# Crystals of three elements: screening for a given Debye temperature

The question is which of 15 crystals of three elements has a Debye temperature of 359.9 K, within 20.0 K. I calculated candidates one at a time using PET-MAD-S 1.6 in UPET.

From earlier calculations I have the mean nearest-neighbour distance for every candidate:

| candidate | structure | mean nearest-neighbour distance (Å) |
|---|---|---|
| Ge2TeSe | P4/mmm | 2.9072 |
| CsHg4As3 | P4/mmm | 2.8957 |
| Mg8Si3Ge | Pm-3m | 2.7429 |
| Cu2AgSn | Pmmn | 2.6990 |
| Ge3Sn3N8 | R-3m | 2.0368 |
| Mo2Si3Ge | Amm2 | 2.5874 |
| BaCd2Sb2 | P-3m1 | 3.0234 |
| Al3Cu3Ag | R3m | 2.6203 |
| Ge4Te3Se | C2/m | 2.9090 |
| Sn3TeSe2 | C2/c | 2.9949 |
| GaAlN2 | P-4m2 | 1.9074 |
| ZnAg6Sn | Pmm2 | 2.8672 |
| Ga4SbP3 | P-43m | 2.4174 |
| Ga2SbP | P-4m2 | 2.4683 |
| RbTlTe | Pnma | 3.3453 |

Earlier results for crystals of three elements show that those with a larger mean nearest-neighbour distance mostly have a lower Debye temperature. I used this to guide the choice. I began with CsHg4As3 and got 116.1 K. Below the target, so I went to a smaller mean nearest-neighbour distance. Ga2SbP (2.4683 Å) gives 312.0 K. Linear estimate: mean nearest-neighbour distance of about 2.3638 Å. Nearest candidate left: Ga4SbP3 (2.4174 Å), result 360.7 K. This is the crystal I was looking for, so the search ends here.